For In2CdSe4 (I-4), the share of Se replaced by S is to be found at which the mean nearest-neighbour distance equals 2.5377 Å within 0.0060 Å. To this end, a series of calculations is performed in SIESTA 5.4.2 with PBEsol. Runs were possible at 0, 25, 50, 75 and 100 % only, and the discussion below is confined to these settings.

A first run is made at 100 %, yielding 2.4982 Å. An extreme setting was chosen for the first run, and the result falls short of the target. Consequently the search is confined to one side of the range. The next run, at 75 %, returns 2.5162 Å. Linear estimation from the two latest runs suggests a setting of about 45 %. The nearest available choice, 50 %, is calculated next and yields 2.5385 Å. This lies within the tolerance, and the search therefore ends after three runs.